Using PBEsol+D3(BJ) in SIESTA 5.4.2, we work through 12 crystals that contain bismuth, one at a time, in search of a density of 6.2 g/cm³ within 0.1 g/cm³.

Each candidate comes with a known mean atomic mass, collected in the table below.

| candidate | mean atomic mass (u) |
|---|---|
| Ca4Bi2O (I4/mmm) | 85 |
| Cs2NaBiF6 (Fm-3m) | 61 |
| Bi2Sb2Te5Se (P1) | 138 |
| Bi4AsIO4 (C2/m) | 110 |
| Cs2InBiF6 (Fm-3m) | 70 |
| Cs2AgBiF6 (Fm-3m) | 70 |
| Bi2Te2S (R-3m) | 141 |
| BiSbTe2 (P3m1) | 146 |
| BiSbTe2Se (R3m) | 133 |
| BiSbTe2Se (C2/m) | 133 |
| SrBiSbO6 (P312) | 57 |
| BiSbSe3 (R3m) | 114 |

Earlier results establish a rule that holds for crystals that contain bismuth: the mean atomic mass and the density mostly rise together. This rule steers the search.

Our first calculation, for Bi2Sb2Te5Se, gives a density of 7.4 g/cm³. The value exceeds the target, so we move to Bi4AsIO4, whose mean atomic mass of 110 u is lower. It gives 9.5 g/cm³. For Bi4AsIO4, the result departs from the target despite the rule of thumb. The mean atomic mass alone does not determine the outcome. Since the result is too high, the next candidate has a lower mean atomic mass. We choose SrBiSbO6 (57 u) and obtain 6.2 g/cm³. The result matches the target within the tolerance, which identifies this crystal as the one sought.